## Search over biaxial strain in the (001) plane for a target density in Fe4C (Pm-3m)

Calculations with PBE in the unnamed plane-wave code were used to determine at which biaxial strain in the (001) plane the density of Fe4C (Pm-3m) comes to 7.273 g/cm³, within 0.010 g/cm³. Runs are available at 0, +1, +2 and +3 % and at no other settings, which means the setting in question can only be one of these.

Starting at +3 %, the calculation gives 7.103 g/cm³. It is known that stretching a crystal usually lowers its density. With the current value too low, this pointed the search toward +1 %, and the run there gave 7.272 g/cm³. With 7.272 g/cm³ at +1 %, the target of 7.273 g/cm³ is met, after two runs in total.